For Ba2BiSbO6 (Fm-3m), which biaxial strain in the (001) plane gives a minimum direct gap of 2.770 eV, within 0.010 eV? I find out by running PBE calculations in VASP 6.6.1. For this exercise, runs are possible at -1.2, 0, +1.2 and +2.4 % only.

The first calculation is at +2.4 %. It gives 2.565 eV. Because the first setting was already the last one available in its direction, a value that is too low leaves me with one side to search. I pick +1.2 % and obtain 2.650 eV. I fit a straight line to the last two runs and read off about -0.5 %. The run at 0 %, the nearest available setting, gives 2.716 eV. According to a linear estimate from the last two runs, about -1.0 % should hit the target. The nearest available choice is -1.2 %. It yields 2.770 eV. This meets the target of 2.770 eV within the tolerance, and the search stops.